The aim here is to find the strain along [001] under uniaxial stress at which WO3 (ReO3 type) attains a density of 6.89 g/cm³, to within 0.01 g/cm³. The answer comes from calculations with WC, run in SIESTA. Calculations are available only at the following settings: -1.6, -0.8, 0, +0.8 and +1.6 %.

Starting at 0 % gives a value of 6.99 g/cm³. It is well established that stretching a crystal usually lowers its density. As the current result was too high, the setting +1.6 % was the sensible next choice, and it returned 6.89 g/cm³. That is close enough to the target of 6.89 g/cm³, so the search stops after two runs.